We searched 13 crystals of space group C2/m for one with a band gap of 4.33 eV (within 0.20 eV). Candidates were calculated one after another with PBEsol in the unnamed code. The table below lists the mean nearest-neighbour distance of each candidate, taken from earlier calculations.

```json
[
  {"candidate": "Al2Ga2SiO8", "mean nearest-neighbour distance (Å)": 1.7783},
  {"candidate": "TaZn2N3", "mean nearest-neighbour distance (Å)": 2.1169},
  {"candidate": "Y2Si2Se7", "mean nearest-neighbour distance (Å)": 2.3664},
  {"candidate": "NaLiAl2O4", "mean nearest-neighbour distance (Å)": 1.9877},
  {"candidate": "Sn8Te4Se3S", "mean nearest-neighbour distance (Å)": 2.9899},
  {"candidate": "GeSn2Te4", "mean nearest-neighbour distance (Å)": 2.9370},
  {"candidate": "CeYCu2Se4", "mean nearest-neighbour distance (Å)": 2.4884},
  {"candidate": "Fe4Ni3", "mean nearest-neighbour distance (Å)": 2.3854},
  {"candidate": "Li4NbAg3O8", "mean nearest-neighbour distance (Å)": 2.0456},
  {"candidate": "Co8B3C", "mean nearest-neighbour distance (Å)": 1.9067},
  {"candidate": "Ca2Ti2MnO8", "mean nearest-neighbour distance (Å)": 1.9536},
  {"candidate": "NaLiCO3", "mean nearest-neighbour distance (Å)": 1.5807},
  {"candidate": "ZnSnO3", "mean nearest-neighbour distance (Å)": 1.9573}
]
```

The choice followed earlier results for crystals of space group C2/m, in which a larger mean nearest-neighbour distance was mostly accompanied by a smaller band gap.

The search began with Sn8Te4Se3S. Its band gap was 0.00 eV. Too low. The next candidate, Li4NbAg3O8, had a smaller mean nearest-neighbour distance of 2.0456 Å and came out at 0.00 eV. Since the result was too low, we chose NaLiCO3, with a smaller mean nearest-neighbour distance (1.5807 Å). Its result was 4.28 eV. It was within the tolerance, so this crystal was the one sought and the search stopped.